# Finding the pressure at which GaCuO2 (R-3m) reaches a set lattice parameter a

This search looks for the pressure that gives GaCuO2 (R-3m) a lattice parameter a of 2.9150 Å, within 0.0030 Å. All runs use r2SCAN in the unnamed code. The available settings are 0, 2.5, 5, 7.5 and 10 GPa. No others can be run.

The first run is at 5 GPa. It gives 2.9302 Å.

The value so far is too high. It is known that pressure usually shortens the lattice parameters. So the next setting is 7.5 GPa. It gives 2.9138 Å. This lies within the tolerance. The search ends.